Goal: among 12 films with (11-20) faces that contain silver, find one with a density of states near the Fermi level of 0.559 states/eV per atom (tolerance 0.030 states/eV per atom). Each candidate is calculated separately in VASP at the PBEsol level. From previous calculations, the mean nearest-neighbour distance of each candidate is listed below.

```
candidate        crystal structure                    film  mean nearest-neighbour distance (Å)
Ag(11-20)                     R-3m                   7.2 Å                                2.782
AgAu2Sn(11-20)               P-6m2                   6.3 Å                                2.738
BaAgF6(11-20)                 R-3m                   7.5 Å                                2.076
MgAg2Au3(11-20)                  –  9 Å, Mg at the surface                                2.778
ZnAg2Au3(11-20)                  –  9 Å, Zn at the surface                                2.715
Ni3Cu2Ag(11-20)                  –  7 Å, Ag at the surface                                2.413
Ag6Au(11-20)                   R-3                  11.4 Å                                2.796
Co3Ag2Pd(11-20)                  –  8 Å, Pd at the surface                                2.441
AlCuAg(11-20)                 P3m1                   4.2 Å                                2.531
AgSbTe2(11-20)                R-3m                   8.6 Å                                2.822
AlAg(11-20)                   R-3m                   8.8 Å                                2.716
Ag2O(11-20)              CdI2 type                   4.6 Å                                2.238
```

Guide for the choice: in earlier results for films with (11-20) faces that contain silver, a larger mean nearest-neighbour distance mostly comes with a lower density of states near the Fermi level.

The first calculation, for Ag(11-20), gives 0.244 states/eV per atom.

The result is below target. Next comes AlCuAg(11-20), whose mean nearest-neighbour distance is smaller at 2.531 Å, and it gives 0.544 states/eV per atom.

That matches. Search done after two runs.